# Tuning the volume per atom of Nb4Se5S3 (P3m1) by biaxial strain in the (0001) plane

We want the biaxial strain in the (0001) plane at which Nb4Se5S3 (P3m1) has a volume per atom of 18.743 Å³, with a tolerance of 0.090 Å³. Each run is a PBE+D3(BJ) calculation in VASP. Only the following settings can be used in a run: -3, -1.5, 0, +1.5 and +3 %.

Starting at 0 %, the calculation gives 19.700 Å³. At this point the result is too high. It is known that stretching a crystal usually gives it more volume. Applying this, the next setting is −1.5 %, and the run gives 19.224 Å³.

A straight line through the last two runs reaches the target at about −3.0 %. The nearest available setting is −3 %, and it gives 18.747 Å³. No further runs are needed, because this value is within the tolerance. In total, the search took three runs.